One at a time, 13 crystals of three elements are calculated with PBE in Quantum ESPRESSO 7.5 until one has a bulk modulus of 185 GPa, within 6 GPa.

Each candidate has a known mean nearest-neighbour distance from earlier calculations. They are as follows.

<table>
<tr><th>candidate</th><th>mean nearest-neighbour distance (Å)</th></tr>
<tr><td>Al3BN4 (P-43m)</td><td>1.75</td></tr>
<tr><td>In2SbP (P-4m2)</td><td>2.69</td></tr>
<tr><td>MgTiO3 (cubic perovskite)</td><td>2.07</td></tr>
<tr><td>CuPtSb (half-Heusler)</td><td>2.66</td></tr>
<tr><td>Sr2SeS (P4/mmm)</td><td>3.09</td></tr>
<tr><td>Fe3PdN (Pm-3m)</td><td>2.09</td></tr>
<tr><td>YAlO3 (cubic perovskite)</td><td>2.01</td></tr>
<tr><td>CsLi3F4 (Pm-3m)</td><td>2.58</td></tr>
<tr><td>MnTlF3 (cubic perovskite)</td><td>2.33</td></tr>
<tr><td>LiZnP (half-Heusler)</td><td>2.49</td></tr>
<tr><td>In3BP4 (P-43m)</td><td>2.26</td></tr>
<tr><td>Al2SbP (P-4m2)</td><td>2.49</td></tr>
<tr><td>AlGa2Sb3 (P3m1)</td><td>2.69</td></tr>
</table>

Earlier results suggest a rule for crystals of three elements. Those with a larger mean nearest-neighbour distance mostly show a lower bulk modulus, and the next candidate is picked accordingly.

The first candidate is Al3BN4, with a bulk modulus of 221 GPa. Since the value is too high, YAlO3 is chosen for its larger mean nearest-neighbour distance of 2.01 Å. Its result is 200 GPa. A straight line through the two latest results meets the target at a mean nearest-neighbour distance of about 2.20 Å. In3BP4 (2.26 Å) is the nearest still untried, and it gives 74 GPa. A straight line through the last two results puts the target at a mean nearest-neighbour distance of about 2.04 Å. Of those left, MgTiO3 comes nearest (2.07 Å) and gives 183 GPa. This is the crystal that was looked for, so the search ends here.